Among 14 crystals of space group Fm-3m that contain iron, which one has a density of states near the Fermi level of 0.863 states/eV per atom, within 0.040 states/eV per atom? I find out with PBE calculations in SIESTA 5.4.2, one crystal at a time. All calculations start from structures relaxed with another method, PBEsol.

The mean atomic mass is known for all candidates. The table below shows it.

| candidate | mean atomic mass (u) |
|---|---|
| AlFeBi2O6 | 59.7 |
| Sr2FeSeO6 | 40.6 |
| Sr2FeWO6 | 51.1 |
| FeCoNi6 | 58.4 |
| Fe3Pd | 68.5 |
| Ba2FeWO6 | 61.0 |
| Fe3Si | 48.9 |
| AlFe3 | 48.6 |
| FeNi6Pt | 75.4 |
| Fe3Rh | 67.6 |
| Fe3Sn | 71.6 |
| Sr2FeSO6 | 35.9 |
| La2TiFeO6 | 47.8 |
| MnFeNi6 | 57.9 |

I choose the candidates using a trend from earlier results: among crystals of space group Fm-3m that contain iron, the density of states near the Fermi level is mostly higher where the mean atomic mass is higher. My first calculation is for Sr2FeSeO6, which gives 0.092 states/eV per atom. This is too low, so I take a crystal with a higher mean atomic mass next: Fe3Rh, whose mean atomic mass is 67.6 u. It gives 0.527 states/eV per atom. Too low. The next candidate should have a higher mean atomic mass, so I pick FeNi6Pt (75.4 u), which gives 1.108 states/eV per atom. By a straight line through the two latest results, the target should lie at a mean atomic mass near 72.1 u. The remaining crystal closest to this is Fe3Sn (71.6 u). Its result is 0.820 states/eV per atom. After four runs, I have not found the crystal I am looking for. The results so far and the rule that guided the search put its mean atomic mass between 71.6 u and 75.4 u, but none of the candidates I have not yet tried falls in that range. The closest result was for Fe3Sn, at 0.820 states/eV per atom.